# Adjusting biaxial strain in the (001) plane to reach a target band gap in SiO2 (C2/c)

This entry records a search for the biaxial strain in the (001) plane at which SiO2 (C2/c) has a band gap of 5.74 eV, to within 0.01 eV. All runs use optB88-vdW in VASP. The crystal structures were relaxed beforehand with PBEsol. Only the settings -4.5, -3, -1.5 and 0 % were available for the calculations.

The first run, at −3 %, gave 5.95 eV. As the value is too high and the direction is not yet known, a second point was calculated at −1.5 %. The result was 5.87 eV. According to a linear estimate based on the last two runs, the target lies at about +0.9 %. The nearest possible setting is 0 %, and it gave 5.75 eV. The result agrees with the target of 5.74 eV within the tolerance, so no further runs are needed. The search took three runs.